Problem: which of the 10 crystals that contain zinc has a shear modulus of 28.7 GPa, to within 2.0 GPa? The shear modulus is calculated with PBEsol in GPAW 26.7.0, one candidate at a time. The following table lists the volume per atom for each candidate, taken from earlier calculations.

```
candidate	volume per atom (Å³)
Zn3TeS2 (I-4m2)	21.884
ZnCd2SeS2 (P3m1)	23.814
Zn4TeSe3 (P-43m)	23.669
Zn2Ge (antifluorite)	17.485
K4ZnAsP (R3m)	34.148
VZn3 (Cu3Au type)	13.302
Zn2HgTeS2 (P3m1)	23.804
Mg4ZnCdO6 (P2/m)	10.062
ZnHgTeSe (Pmm2)	28.202
ZnCdTe2 (P-4m2)	30.710
```

For crystals that contain zinc, earlier results show the shear modulus is mostly lower where the volume per atom is larger. That points the way. Candidate 1 is ZnHgTeSe, with a shear modulus of 18.4 GPa. The value is too low. Moving to a smaller volume per atom, ZnCd2SeS2 (23.814 Å³) gives 20.6 GPa. The result is too low, so a crystal with a smaller volume per atom comes next: Zn3TeS2, with a volume per atom of 21.884 Å³. It gives 29.8 GPa. This crystal therefore meets the requirement, which ends the search.